### Locating the biaxial strain in the (100) plane at which Ga4SnO8 (C2/m) attains a prescribed volume per atom

We ask what biaxial strain in the (100) plane brings the volume per atom of Ga4SnO8 (C2/m) to 12.38 Å³, allowing a deviation of 0.03 Å³. The answer is sought through calculations with MACE-MPA-0 in MACE. Only the settings 0, +1.5, +3 and +4.5 % are open to calculation, which means that the value in question has to be located within this fixed set.

At 0 %, the starting point, the result is 12.03 Å³. It is known that stretching a crystal usually gives it more volume. With the current value too low, this fixes the side on which the search must continue, and the run with +1.5 % returned 12.18 Å³.

The last two runs, joined by a straight line, suggest that the target is reached at about +3.5 %. We therefore take +3 %, the nearest setting, and obtain 12.33 Å³. Since the last step moved towards the target without reaching it, the setting is carried on to +4.5 %, which yields 12.48 Å³. The search therefore stops here. The target value 12.38 Å³ lies between the results for the adjacent settings +3 % and +4.5 %, but both miss it by more than the tolerance allows. The better of the two is +3 %, with 12.33 Å³, while a straight line through both results meets the target at approximately +3.5 %.